## Setting the pressure so that CSO (R3m) has the required band gap

The band gap of CSO (R3m) is to be brought to 5.59 eV, within 0.03 eV, by choosing the pressure. Each run is a TASK calculation in VASP. The geometries used here come from relaxations with HSE06+D3. Only 0, 1, 2 and 3 GPa may be used as settings for the runs.

Run 1 at 3 GPa: 5.45 eV. Since the first run was already at an end of the range and came out too low, all remaining settings lie on one side. 2 GPa is next and gives 5.61 eV.

That lies within the tolerance, and the search is complete after two runs. By interpolation, the setting for exactly 5.59 eV is about 2.13 GPa.